## Pressure as a control on the Fermi velocity of YS (rock salt)

We ask at which pressure the Fermi velocity of YS (rock salt) reaches 9.417 ×10⁵ m/s, within 0.030 ×10⁵ m/s, and answer this with calculations using PBEsol in GPAW. We restrict the runs to 0, 1.5, 3, 4.5 and 6 GPa, and no intermediate settings are computed.

Starting at 0 GPa, we find 9.277 ×10⁵ m/s. With the first run at the edge of the range and its value too low, every remaining candidate lies on one side. The search turns to 1.5 GPa and obtains 9.423 ×10⁵ m/s. The value now falls within the tolerance, which ends the search after two runs.